## Which thickness of a film with (110) faces gives GaAs (zinc blende) the wanted ionisation energy

At which thickness of a film with (110) faces does the ionisation energy of GaAs (zinc blende) come to 5.264 eV, within 0.009 eV? This was answered with HSE06@PBE calculations in GPAW. The crystal structures had been relaxed with PBE before these calculations. Runs were possible only at 4.1, 8.2, 12.2 and 16.3 Å.

At 16.3 Å, the first run gave 5.242 eV. The search opened at an extreme setting. The value there was under the target, so the next run moved inward to 8.2 Å, which yielded 5.317 eV. The runs at 8.2 Å and 16.3 Å fell on either side of the target. A run at 12.2 Å, between the two, gave 5.264 eV. The tolerance was met at this point, and the search for 5.264 eV was complete.